Screening of crystals that contain lithium for a given Grüneisen parameter

Calculations with PBEsol in Quantum ESPRESSO are made for one candidate at a time to find which of 14 crystals that contain lithium has a Grüneisen parameter of 0.65 to within 0.03. For each candidate, the bulk modulus from earlier calculations is as follows.

| candidate | bulk modulus (GPa) |
|---|---|
| Li8Te3S (Pm-3m) | 30 |
| LiMgN (half-Heusler) | 103 |
| NaLi3 (Fm-3m) | 12 |
| Li2GaAu (F-43m) | 70 |
| LiMgP (half-Heusler) | 56 |
| Li2PdSb (F-43m) | 76 |
| LiPd (WC type) | 95 |
| LiNO3 (R-3c) | 44 |
| LiAl2Ru (Heusler) | 131 |
| BaLi (CsCl type) | 11 |
| LiMg (CsCl type) | 26 |
| LiYTe2 (R-3m) | 36 |
| Na2LiRh3O6 (C2/m) | 128 |
| LiPd2Si (Heusler) | 159 |

For crystals that contain lithium, earlier results link a higher bulk modulus to a mostly larger Grüneisen parameter. The next candidate is chosen on that basis.

The search begins with LiMgN, for which the result is 1.38.

Since the result is above target, NaLi3 is chosen for its lower bulk modulus of 12 GPa. It gives 0.95.

This is too high, so a crystal with a lower bulk modulus is next: BaLi, with 11 GPa. It gives 0.65.

The value agrees with 0.65 within tolerance, which identifies this crystal as the one being searched for.